## Which share of S replaced by Se gives Cd2HgS3 (P3m1) the desired bulk modulus

For Cd2HgS3 (P3m1), we search for the share of S replaced by Se that gives a bulk modulus of 55.5 GPa within 0.5 GPa. The runs use Stillinger-Weber in LAMMPS. Calculations are available only at 0, 16.7, 66.7, 83.3 and 100 %.

The first run, at 0 %, gives 63.5 GPa. The search began at an end of the available settings. That result exceeds the target. The next candidate is 16.7 %, on the only side left. It yields 62.1 GPa. A straight line through the last two points meets the target near 95 %. We take 100 %, the nearest setting, which gives 52.9 GPa.

The last two runs suggest, by a straight line, about 76 %. The closest setting we can use is 83.3 %. It yields 54.1 GPa. A linear estimate from the last two runs gives about 64 %. We run at 66.7 %, the closest setting, and obtain 55.4 GPa. This is within the tolerance of the target, so the search stops.